The goal is to find, among 11 crystals of space group F-43m, one with a maximum zone-centre phonon frequency without LO shift of 292 cm⁻¹ ± 30 cm⁻¹. Each candidate is calculated with PBEsol in VASP 6.6.1.

The mean atomic mass of each candidate is already known:

```
candidate  mean atomic mass (u)
CuAgPdSb                   99.9
NiCu2Pt                    95.2
CrCoRuSi                   60.0
Cd2AuSn                   135.1
BaCdFeH6                   34.6
SrMgAgN                    58.5
Mg4SiGeO8                  23.3
Li2GaAu                    70.1
Li2TlCd                    82.7
Li2CuSn                    49.0
SrTaSbO6                   54.0
```

For crystals of space group F-43m, earlier results link a higher mean atomic mass to a lower maximum zone-centre phonon frequency without LO shift in most cases. This trend guides which candidate is tried next.

We start with CuAgPdSb. Its maximum zone-centre phonon frequency without LO shift comes out as 148 cm⁻¹. Below the target, so the search turns to a lower mean atomic mass. Li2TlCd, at 82.7 u, yields 302 cm⁻¹. This crystal matches the target of 292 cm⁻¹, and the search ends after two runs.